Goal: find the strain along [100] under uniaxial stress at which the transverse strain of ZrHfNbN3 (Imm2) reaches −0.540 %, within 0.060 %. Calculations with PBE in CP2K 2026.2 answer this. Possible settings: -2, -1, +1 and +2 % only.

At −2 % the result is 0.560 %. Current result too high, and a crystal that is stretched in one direction usually shrinks across it, so the search moves to +1 %. Result: −0.285 %. A straight line through the last two runs reaches the target at about +1.9 %. The nearest available setting is +2 %, which gives −0.552 %. Close enough to −0.540 %, and the search stops here.